### Search over pressure for a given band gap of H7C11N (P2_1/c)

The question addressed here is at which pressure the band gap of H7C11N (P2_1/c) comes to 2.837 eV, allowing a deviation of 0.010 eV. Calculations with HSE06+D3, run in VASP 6.6.1, are used to answer it. Runs can be carried out at 0, 1, 2 and 4 GPa and at no other settings.

Starting at 0 GPa, the value obtained is 2.910 eV. The search began at one end of the settings, where the result turned out too high. Only one direction was left open after that, and the following run, at 1 GPa, gave 2.830 eV. With this the search was complete, since the result is within the tolerance. By interpolation between the calculated points, the value would be exactly 2.837 eV at about 0.91 GPa.